Which of 15 crystals that contain magnesium has a band gap of 3.3 eV, within 0.2 eV? The band gap is calculated with PBE0 in VASP, one candidate at a time. Structure relaxation was done separately, with PBEsol, ahead of the calculations reported here.

Already known for all candidates is the mean atomic mass, listed below.

| candidate | mean atomic mass (u) |
|---|---|
| Mg2Pb2TeSe3 (R3m) | 103.44 |
| CsMg2TlCl6 (P-6m2) | 59.86 |
| Mg2SiO4 (spinel) | 20.10 |
| MgFePbH6 (F-43m) | 32.60 |
| Na2MgS2 (P-4m2) | 26.88 |
| MgZnAl4O8 (F-43m) | 23.26 |
| MgZnCd2Se4 (P3m1) | 78.80 |
| Mg3AsP (Pmm2) | 35.76 |
| MgSiAs2 (I-42d) | 50.56 |
| MgTiO3 (R3c) | 24.03 |
| Mg3Se2S (I-4m2) | 43.82 |
| MgBe2N2 (P-3m1) | 14.07 |
| SrMgFeH6 (F-43m) | 19.31 |
| MgCd2SeS2 (P3m1) | 65.37 |
| Mg3CdSiSnO8 (R3m) | 32.87 |

In earlier results for crystals that contain magnesium, a smaller band gap mostly came with a higher mean atomic mass, so the mean atomic mass serves as a guide. For the first candidate, MgZnCd2Se4, the calculated band gap is 2.7 eV. Since the value falls short, we turn to MgCd2SeS2, with a lower mean atomic mass of 65.37 u. The result is 3.3 eV. This crystal fits the target, and the search ends here.